This search finds the biaxial strain in the (0001) plane that brings the volume per atom of ZnS (wurtzite) to 18.4 Å³, with a tolerance of 0.1 Å³. All runs were done with PBEsol in ABINIT. For this question, the choice is limited to -3, -2, -1 and 0 %, since those are the only settings at which runs are possible.

Run 1 is at 0 % and yields 19.2 Å³. At this point the result is too high. It is known that stretching a crystal usually gives it more volume. Following that, the next run uses -2 %, and the value there is 18.7 Å³.

Drawing a straight line through the last two results, the target falls at about -3.2 %. The nearest setting we can use is -3 %. It gives 18.4 Å³. That meets the target within the tolerance, which ends the search after three runs.

All of the runs discussed so far are summarised below, in the order in which they were performed.

\begin{tabular}{lr}
\hline
strain (\%) & volume per atom (Å³) \\
\hline
0 & 19.2 \\
-2 & 18.7 \\
-3 & 18.4 \\
\hline
\end{tabular}